This search concerns MnFeGe4 (I422): which biaxial strain in the (100) plane brings its in-plane stress to −3.7 GPa, within 0.3 GPa? Each run is a calculation with SevenNet-l3i5 in SevenNet. Runs may be made at -2, -1, +1 and +2 %. No other settings are possible.

The search begins at +1 %, with a result of 1.6 GPa. It is known that more stretching needs more tensile stress. With the current value too high, this points to −1 % as the next setting, which gives −1.7 GPa. The last two runs, joined by a straight line, point to about −2.2 %. At −2 %, the nearest setting available, the result is −3.7 GPa. This agrees with the target of −3.7 GPa within the tolerance. The search stops.